At which pressure does the lattice parameter a of FeC5O5 (C2/c) reach 11.395 Å, within 0.020 Å? This was determined with PET-OMat-S+D3(BJ) calculations in UPET 0.3.1. At 0, 0.5, 1 and 1.5 GPa, and at no other setting, runs could be performed.

A value of 11.596 Å is obtained in the first run, at 0 GPa. It is known that pressure usually shortens the lattice parameters. With the current value too high, 0.5 GPa is chosen next and yields 11.405 Å. This lies within the tolerance, so the search ends here.